**The density across crystals of two elements: looking for a given value**

There are 10 crystals of two elements to choose from. The target is a density of 7.64 g/cm³, with a tolerance of 0.10 g/cm³. The candidates are calculated one after another with BEEF-vdW in VASP.

Each candidate has a known mean atomic mass. These values are given below.

\begin{tabular}{lr}
\hline
candidate & mean atomic mass (u) \\
\hline
GaAs (wurtzite) & 72 \\
PbS (rock salt) & 120 \\
PbSe (rock salt) & 143 \\
TaF3 (ReO3 type) & 59 \\
CdS (rock salt) & 72 \\
MgO2 (Pa-3) & 19 \\
TaS2 (CdI2 type) & 82 \\
GaP (wurtzite) & 50 \\
Cu2O (Pn-3m) & 48 \\
PbTe (rock salt) & 167 \\
\hline
\end{tabular}

Among crystals of two elements, a higher mean atomic mass mostly goes with a higher density. This is known from earlier results. It helps us choose the next candidate.

I started with CdS. The calculation gives 5.63 g/cm³.

The value lies below the target. A crystal with a higher mean atomic mass is therefore next. This is PbS, at 120 u. The result is 7.16 g/cm³.

I drew a straight line through the last two results. It meets the target at a mean atomic mass of roughly 135 u. PbSe is nearest to this, with 143 u, and gives 7.69 g/cm³.

The result lies within the tolerance. This crystal is the answer, found after three runs.